The task here is to pick out, from 12 crystals of three elements, one with a longitudinal speed of sound of 3.547 km/s to within 0.200 km/s. The longitudinal speed of sound is calculated one crystal after another, using PET-MAD-S 1.6 in UPET. We already have the mean nearest-neighbour distance for all candidates from earlier calculations:

```
candidate,structure,mean nearest-neighbour distance (Å)
CaZnCu4,Cmmm,2.56
Rb2PtI6,Fm-3m,2.99
In5Sb4As,I-4m2,2.78
Pb2SeS,P2/m,3.02
InPt6As,P4/mmm,2.79
Ge7Te6Se,R3,2.75
Ti4VN5,Immm,2.10
Cs3RbCl4,Im-3m,3.55
HfGeO4,Cmmm,1.93
Zr3Nb5Si8,Pm,2.52
TaNbGe2,P4/mmm,2.61
Ge4TeS3,Pm-3m,2.80
```

The choice leans on earlier results for crystals of three elements, where a larger mean nearest-neighbour distance has mostly meant a lower longitudinal speed of sound.

Candidate 1 is Rb2PtI6, with a longitudinal speed of sound of 1.930 km/s. Too low. Going to a smaller mean nearest-neighbour distance, I picked TaNbGe2 (2.61 Å), which gives 4.730 km/s. A linear estimate from the two most recent results suggests a mean nearest-neighbour distance of approximately 2.77 Å. The nearest remaining candidate is In5Sb4As, with 2.78 Å, which yields 3.664 km/s. This crystal fits the target of 3.547 km/s. The search ends here.